Screening crystals of three elements for a target band gap

Among 8 crystals of three elements, which one has a band gap of 6.0 eV, to within 0.1 eV? Candidates are calculated one after the other with HSE06 in VASP. Values of the volume per atom from earlier calculations are available for each candidate and are shown in the table below.

```
candidate	structure	volume per atom (Å³)
K2CO3	P6_3/mcm	15.278
Sr2AuAs	Heusler	27.855
B2SbAs	P3m1	15.705
MgHgS2	P3m1	24.337
ZnSiAs2	I-42d	21.588
KScS2	R-3m	23.053
Ba6GeO8	Fm-3m	19.989
Zn3HgSe4	P-4m2	24.603
```

In earlier results for crystals of three elements, those with a larger volume per atom have mostly shown a smaller band gap. The search makes use of this relation when selecting candidates. The first candidate is Ba6GeO8, whose band gap comes out as 2.2 eV. The value lies below the target. The search therefore moves to K2CO3, whose volume per atom of 15.278 Å³ is smaller, and obtains 6.0 eV. This crystal is therefore the one sought, and the search ends after two runs.